The question is at which share of V replaced by Ta the bulk modulus of V (bcc) reaches 170.4 GPa, within 0.3 GPa. I answered it with PET-OMAD-S calculations in UPET. The set of possible settings is fixed: 25, 50, 75 and 100 %.

A first calculation at 50 % returns 169.9 GPa. Too low, and one result says nothing about the direction. The next run, at 100 %, gives 177.3 GPa. The target lies between the results at 50 % and 100 %, so the next run is at 75 %, between the two. It gives 171.3 GPa. The search ends without a match. The results for 50 % and 75 %, which are adjacent settings, bracket 170.4 GPa, yet both miss the tolerance. Best is 50 % with 169.9 GPa, and interpolating linearly gives about 59 %.

Below is each run in turn, in the same order as in the text above.

<table>
<tr><th>share replaced (%)</th><th>bulk modulus (GPa)</th></tr>
<tr><td>50</td><td>169.9</td></tr>
<tr><td>100</td><td>177.3</td></tr>
<tr><td>75</td><td>171.3</td></tr>
</table>